Which of 15 crystals of three elements has a minimum direct gap of 4.88 eV, within 0.20 eV? We calculate the minimum direct gap for one candidate at a time, with HSE03 in the unnamed code. All structures had first been relaxed with a separate method, PBEsol.

The mean atomic mass of every candidate is already known:

```
candidate,structure,mean atomic mass (u)
TaAlO4,Cmc2_1,45.32
AlGa4Sb5,R3m,91.47
Mg7ZnSe8,Cmmm,54.21
Sc4InN5,I4/m,36.47
TaAlO4,C2/m,45.32
LuNbO4,P-4m2,55.31
ZnSiN2,Pna2_1,30.37
Mg7ZnO8,Cmmm,22.72
YNbO4,P2_1,40.97
NbBiO4,Cmmm,60.98
Ca2GeO4,P6_3mc,30.97
LuTlSe2,R-3m,134.32
ScTaO4,C2/c,48.32
Ge3P2N2,P2_1/m,43.98
AlGa2As3,P3m1,65.20
```

Earlier results for crystals of three elements show that those with a higher mean atomic mass mostly have a smaller minimum direct gap. We use this to guide the choice. First comes Ca2GeO4: 4.23 eV. This lies below the target. A crystal with a lower mean atomic mass comes next, namely Mg7ZnO8 (22.72 u), and the result is 5.53 eV. A straight line through the last two results puts the target at a mean atomic mass of about 26.85 u. Of the crystals left, ZnSiN2 (30.37 u) comes nearest, and it gives 4.93 eV. This is the crystal we were looking for.